# Search among crystals of space group Pm-3m that contain carbon for a crystal with a specified density of states near the Fermi level

Among 12 crystals of space group Pm-3m that contain carbon, the aim was to find one with a density of states near the Fermi level of 0.25 states/eV per atom within 0.03 states/eV per atom. The density of states near the Fermi level was calculated for one candidate at a time with LDA in GPAW.

The mean nearest-neighbour distance of each candidate, known from earlier calculations, is listed below.

```
candidate,mean nearest-neighbour distance (Å)
HfV3C4,2.12
MgNi3C,2.02
NbC,2.15
Lu3TlC,2.52
ZrV3C4,2.12
Sc3AlC,2.39
HfAg3C,2.30
HfNb3CN3,2.20
Y3PbC,2.60
NbV3C4,2.10
TaV3C4,2.10
Hf4BC3,2.31
```

For crystals of space group Pm-3m that contain carbon, previous results indicated that a larger mean nearest-neighbour distance was mostly accompanied by a lower density of states near the Fermi level. This trend was used to choose the next candidate.

The search began with TaV3C4, which gave 0.53 states/eV per atom. Since the value exceeded the target, the next candidate had a larger mean nearest-neighbour distance. This was Hf4BC3 (2.31 Å), which gave 0.26 states/eV per atom. This crystal met the requirement, and the search ended after two runs.